The question is which share of Y replaced by Al gives YScN2 (C2) a lattice parameter c of 5.7855 Å, within a tolerance of 0.0200 Å. Each step is a calculation with PBE, carried out in the unnamed plane-wave code. Runs are available at 0, 33.3, 66.7 and 100 % and at no other settings.

A first calculation at 100 % yields 5.3105 Å.

The search began at the edge of the range, where the result turned out too low. That narrowed the options to settings on one side only, and the following run, with 33.3 %, gives 5.5789 Å.

That moved in the right direction without quite getting there, and a run further on at 0 % gives 5.7832 Å.

That falls inside the tolerance, which brings the search to a close.